Finding the pressure that gives Cs2SiF6 (Fm-3m) its wanted volume per atom

For Cs2SiF6 (Fm-3m), we search for the pressure that brings the volume per atom to 17.6 Å³, within 0.2 Å³. Each run uses r2SCAN in VASP. The available runs use 0, 2.5, 5 and 10 GPa, and nothing lies in between.

The search begins at 0 GPa, which gives 19.4 Å³. At this point the value is too high. The next run uses 5 GPa, because pressure lowers the volume per atom, and it gives 16.6 Å³. From a straight line through the last two points, the target lies at about 3.2 GPa. The nearest setting, 2.5 GPa, gives 17.6 Å³. This meets the target of 17.6 Å³ within the tolerance, after three runs in total.